Finding the pressure that gives LiI (rock salt) a target density

Which pressure gives LiI (rock salt) a density of 4.8 g/cm³, to within 0.1 g/cm³? Runs with PBEsol in VASP settle the question. For this task, you pick your runs from 0, 1.5, 3 and 6 GPa and from nothing else.

The first run, at 0 GPa, gives 4.3 g/cm³. So far the result is too low. We know that pressure raises the density. This tells us which side to search, and the next run uses 1.5 GPa, which gives 4.6 g/cm³.

From a linear estimate, the target lies at about 2.5 GPa. You run the nearest setting, 3 GPa, which gives 4.8 g/cm³. With this result the search is complete.

For reference, the table below repeats each run from this section in the order in which it was performed.

| pressure (GPa) | density (g/cm³) |
|---|---|
| 0 | 4.3 |
| 1.5 | 4.6 |
| 3 | 4.8 |